Finding a set Young's modulus among crystals of space group Pmm2 that contain nitrogen

Which of 15 crystals of space group Pmm2 that contain nitrogen has a Young's modulus of 317 GPa, within 20 GPa? Runs with PET-OMat-S in UPET test one candidate at a time. Known values of formation energy from earlier calculations are given in the table for each candidate.

```
candidate    formation energy (eV/atom)
Hf3Nb5N8                          -1.34
TiTa2NbN4                         -1.30
Hf3Ta5N8                          -1.36
Al4SbPN2                          -0.56
VCrN2                             -0.94
AlGaSbN                           -0.16
Hf3V5N8                           -1.27
Ta2NbVN4                          -1.16
TaNbN2                            -1.17
HfTa2NbN4                         -1.28
TaNb3As2N2                        -0.58
Zr2HfVN4                          -1.58
In4Sb2PN                           0.08
YSc3In2N6                         -1.15
Al3Ga3As2N4                       -0.51
```

The choice uses a trend seen before in crystals of space group Pmm2 that contain nitrogen. Crystals of this kind with a higher formation energy mostly have a lower Young's modulus. The search starts with VCrN2. Result: 608 GPa. The last result is too high, so the search moves to a higher formation energy. AlGaSbN (-0.16 eV/atom) gives 67 GPa. A linear estimate places the target near a formation energy of -0.52 eV/atom. The next candidate is Al3Ga3As2N4 (-0.51 eV/atom), the closest of those remaining, with a result of 150 GPa. This is too low. The next choice is TaNb3As2N2, whose formation energy is lower, at -0.58 eV/atom. It gives 298 GPa. The result is within the tolerance. This crystal is the answer. The search took four runs.